At which isotropic strain does Mo (bcc) reach a shortest interatomic distance of 2.647 Å, within 0.004 Å? This is determined by calculations with r2SCAN in the unnamed code. The data set contains runs at -3, -2.5, -2, -1.5, -1, -0.5 and 0 % and at no other settings.

Starting value: 2.729 Å at 0 %. Value so far: too high. Physically, stretching the lattice lengthens the bonds. The search therefore moves to -1 %, with the result 2.702 Å. A straight line through the last two runs reaches the target at about -3.04 %. The nearest available setting is -3 %, which gives 2.647 Å. That lies within the tolerance, so no further runs are made.